Calculations with vdW-DF-cx in SIESTA 5.4.2 are used to find at which biaxial strain in the (100) plane the minimum optical phonon frequency of CaBr2 (Pnnm) comes to 37.7 cm⁻¹, within 0.8 cm⁻¹. Calculations can be done at -2.4, -1.2, 0, +1.2 and +2.4 % only.

We start at 0 %. The result is 42.8 cm⁻¹. The value is too high, and the direction is not yet known. A run at +1.2 % gives 47.3 cm⁻¹. A linear estimate from the last two runs puts the target near −1.4 %. We run at −1.2 %, the closest setting, and get 38.1 cm⁻¹. That is close enough to 37.7 cm⁻¹. No further runs are needed.

The table below lists all runs in the order they were made.

| strain (%) | min. optical phonon at Γ (cm⁻¹) |
|---|---|
| 0 | 42.8 |
| 1.2 | 47.3 |
| −1.2 | 38.1 |